At which strain along [11-20] under uniaxial stress does the uniaxial stress of CoCu2Pt2 (R3m) reach -9.16 GPa, within 0.70 GPa? We answer this with PET-OMat-S calculations in UPET 0.3.1. The setting must come from the list -3, -1.5, +1.5 and +3 %, as these are the only values at which a run is possible.

We begin at +1.5 % and obtain 3.18 GPa.

So far the value is too high. Given that more stretching needs more tensile stress, the search turns to -3 %, where the calculation yields -9.02 GPa. With this value inside the tolerance, the search stops. It takes two runs in all.